### Searching crystals of the NiAs type for a wanted lattice parameter a

The task was to find a crystal with a lattice parameter a of 3.71 Å, within 0.04 Å, among 12 crystals of the NiAs type. Calculations used PET-OMAD-S in UPET, one crystal after another.

For each candidate, the mean atomic mass was known in advance. The table gives it.

| candidate | mean atomic mass (u) |
|---|---|
| RhBi | 156 |
| RhTe | 115 |
| TiSi | 38 |
| PdS | 69 |
| PdSb | 114 |
| SiGe | 50 |
| RhSn | 111 |
| CuPt | 129 |
| ScS | 39 |
| VP | 41 |
| CuSn | 91 |
| TiTe | 88 |

The choice followed earlier results for crystals of the NiAs type. In these, the lattice parameter a was mostly larger where the mean atomic mass was higher.

VP was calculated first. The lattice parameter a was 3.08 Å. That was too low. So a crystal with a higher mean atomic mass came next: RhSn, with 111 u. It gave 3.90 Å. Fitting a straight line to the last two results gave a mean atomic mass of about 95 u. The next run was on CuSn, with 91 u. The value was 4.11 Å. This time the rule of thumb failed. CuSn was further from the target. So mean atomic mass was not all that counted, and we continued. Since the value is too high, the search moves to a lower mean atomic mass. The next candidate is SiGe, with 50 u. It gives 3.73 Å. That result lay within the tolerance. This was the crystal looked for, found after four runs.